This search goes through 12 crystals of two elements to find one with a minimum direct gap of 2.94 eV within 0.20 eV. The calculations use PBEsol+D3(BJ) in Quantum ESPRESSO, one crystal at a time. Structural relaxation had been done separately, with r2SCAN, prior to the calculations reported here. To guide the choice, the table below gives the known mean atomic mass of every candidate.

```
candidate    structure  mean atomic mass (u)
GaN          rock salt                    42
AlN          rock salt                    20
SiC           wurtzite                    20
SiC                R3m                    20
AlSb       zinc blende                    74
SrS2            I4/mmm                    51
SiC             P6_3mc                    20
AlN          NiAs type                    20
GaN           wurtzite                    42
InBr3             R-3c                    89
SiO2          P4_12_12                    20
InF3              R-3c                    43
```

For crystals of two elements, previous results indicate that the minimum direct gap is mostly smaller where the mean atomic mass is higher. This trend is used to choose candidates.

1. For AlN (rock salt), the first crystal calculated, the result is 5.71 eV.
2. To bring the value down, we go to a higher mean atomic mass. The candidate SrS2, at 51 u, gives 1.67 eV.
3. This is too low, so a crystal with a lower mean atomic mass is next: GaN (rock salt), whose mean atomic mass is 42 u. It gives 2.86 eV.

The search is complete after three runs, with this crystal as the result.